Which strain along [001] under uniaxial stress gives SrSnO3 (cubic perovskite) the wanted density

This entry records a search over strain along [001] under uniaxial stress for SrSnO3 (cubic perovskite). The target is a density of 6.325 g/cm³, within 0.008 g/cm³, and each run is a PET-MAD-S 1.6+D3(BJ) calculation in UPET. The available runs cover -2, -1, 0, +1 and +2 % and nothing in between.

At -1 % the result is 6.397 g/cm³.

With the value too high, I used what is known from physics: stretching a crystal usually lowers its density. That pointed me to +1 %, and the run gave 6.320 g/cm³.

This result meets the target within the tolerance, and two runs were enough.